We want the biaxial strain in the (001) plane at which the density of Sc5InN6 (C2/m) comes to 5.151 g/cm³, give or take 0.010 g/cm³. Calculations with PBEsol in Quantum ESPRESSO should tell us. We can run the calculations at 0, +1, +2 and +3 % and at no other settings.

At +1 %, the first result is 5.081 g/cm³. So far the result is too low. We know that stretching a crystal usually lowers its density, so that points to 0 % as the next setting. It gives 5.152 g/cm³. The search ends here, since this is within the tolerance. Total: two runs. Exactly 5.151 g/cm³ would fall at about +0.01 %, going by interpolation between the runs.